Finding the biaxial strain in the (001) plane that gives GaInO3 (Cm) a target minimum direct gap

Search for GaInO3 (Cm): at what biaxial strain in the (001) plane is the minimum direct gap equal to 0.9 eV, within 0.1 eV? Each run is a PBEsol calculation in VASP. Runs are available only at 0, +1.2, +2.4 and +3.6 %.

Run 1 at +1.2 % gives 1.3 eV. Too high. A second run at +2.4 % shows which way to go. It gives 1.1 eV. A straight line through the two latest runs meets the target at about +3.6 %. At +3.6 %, the nearest setting, the run gives 0.9 eV. This is within the tolerance. The search ends.